# Searching crystals that contain bromine for a wanted electronic permittivity

We search 13 crystals that contain bromine for an electronic permittivity of 2.23, within 0.10, calculating one candidate after another with r2SCAN as implemented in the unnamed code. The band gap of every candidate is already known from earlier calculations. The table below collects these values.

```
candidate     structure  band gap (eV)
Cd3Br2Cl2F2        Fmmm           2.95
Cs4Sn4Br5Cl7         Pm           3.23
AgBr          rock salt           1.29
Ag4Br3Cl          Pm-3m           1.21
AcBrO            P4/nmm           4.73
CsRbPb2Br6       Pmn2_1           3.25
Ac2AsH2Br         P-3m1           1.86
K4BrCl3           Pm-3m           5.57
Ba4I2BrClF4        I4mm           4.97
Na3CuBr4          P-43m           2.15
Ag3Br2Cl          P-3m1           1.31
AgBr           wurtzite           1.56
Cs2IBr             R-3m           4.46
```

For crystals that contain bromine, a larger band gap has mostly gone along with a lower electronic permittivity in earlier results. That trend guides which candidate to try.

Starting with Ba4I2BrClF4, the calculation gives 3.14. With the result above the target, we try K4BrCl3, whose band gap of 5.57 eV is larger. Its result is 2.30. That makes it the crystal the search was after, and it ends after two runs.